## Te (Pm-3m): finding the volume per atom that gives a chosen pressure

This search looks for the volume per atom that brings the pressure of Te (Pm-3m) to 2.1 GPa, with a tolerance of 0.6 GPa, using RPBE calculations run in the unnamed plane-wave code. The calculations are restricted to the following settings: 29.666, 32.363, 33.711, 35.06, 36.408 and 37.757 Å³.

The initial setting is 37.757 Å³, and it gives −3.9 GPa.

With the value too low, the choice of the next setting follows from the fact that a smaller volume means a higher pressure. Accordingly, 36.408 Å³ is tried next, and it yields −2.9 GPa.

A straight line through the last two runs reaches the target at about 29.7 Å³. The nearest available setting is 29.666 Å³, which gives 7.8 GPa.

Drawing a straight line through the two most recent points gives roughly 33.3 Å³ for the target. The closest setting we can use is 33.711 Å³, and it yields 0.0 GPa.

From a straight line through the latest two values, the target falls at roughly 32.6 Å³. Running the nearest setting, 32.363 Å³, gives 2.0 GPa.

Since this matches the target of 2.1 GPa within the tolerance, no further runs are needed.